The task is to find the pressure at which O (C2/m) has a band gap of 3.59 eV, allowing a deviation of 0.06 eV. To do so, we perform calculations with HSE06+D3 in VASP 6.6.1. Only the settings 0, 1.5, 3, 4.5 and 6 GPa are available for the calculations.

Our starting point is 0 GPa, which gives 4.30 eV.

Since the first run sat at the edge of the available settings and its value was too high, the remaining settings all lie on one side. Of these, 1.5 GPa is tried next and gives 3.85 eV.

If we draw a straight line through the last two runs, it meets the target at roughly 2.4 GPa. We therefore take the nearest available setting, 3 GPa, and obtain 3.57 eV.

With this result the target is met within the tolerance. In total the search required three runs.